This search looks for the biaxial strain in the (11-20) plane that gives HfW2Mo3N6 (P-3m1) a volume per atom of 10.19 Å³, within 0.02 Å³. All runs use PBEsol in VASP. The choice is limited to 0, +0.75, +1.5 and +2.25 %. Runs at other settings are not possible.

First setting +1.5 %. The value comes out as 10.32 Å³.

Current value: too high. Since stretching a crystal usually gives it more volume, the search moves toward 0 %. The run at 0 % gives 10.13 Å³.

Drawing a straight line through the two latest runs points to about +0.47 %. So the next run is at +0.75 %, which gives 10.22 Å³.

The search ends without a match. Settings 0 % and +0.75 % bracket the target of 10.19 Å³. Neither is close enough. +0.75 % comes closest, with 10.22 Å³. Interpolating between the two gives about +0.50 %.